Calculations with PBEsol, run in GPAW, are made one candidate at a time to find which of 11 crystals of space group Imma reaches an effective hole mass of 0.365 mₑ, within 0.040 mₑ.

Earlier calculations give the band gap for every candidate, as shown in the table.

| candidate | band gap (eV) |
|---|---|
| HfSnS4 | 0.33 |
| CsPbIBr2 | 1.23 |
| TiZnO3 | 1.88 |
| BaZrSi2O7 | 2.12 |
| CdTiO3 | 1.98 |
| ScAlO3 | 3.49 |
| MgTiO3 | 1.93 |
| Si2Ge | 0.37 |
| Tl2BrCl | 1.75 |
| BaZrSn2O7 | 2.34 |
| LuAlO3 | 4.47 |

Earlier results indicate that, for crystals of space group Imma, the effective hole mass is mostly larger where the band gap is larger. The choice of candidates follows this pattern. For TiZnO3, the first candidate, the calculated effective hole mass is 1.204 mₑ. Too high. A smaller band gap should help, so HfSnS4 (0.33 eV) comes next and yields 0.322 mₑ. A linear estimate based on the last two results points to a band gap of about 0.41 eV, and Si2Ge, the nearest remaining candidate at 0.37 eV, yields 0.171 mₑ. For Si2Ge, the result moved away from the target. This shows that the band gap is not the whole story. The search goes on from here. To bring the value up, the search moves to a larger band gap. With 1.23 eV, CsPbIBr2 is chosen, and it gives 0.123 mₑ. Against expectation, CsPbIBr2 gives a value further from the target, so the band gap is only part of the picture. The search continues. Since the value is too low, we turn to Tl2BrCl, with a larger band gap of 1.75 eV. The result is 0.343 mₑ. That matches the target of 0.365 mₑ, so this is the crystal that was sought.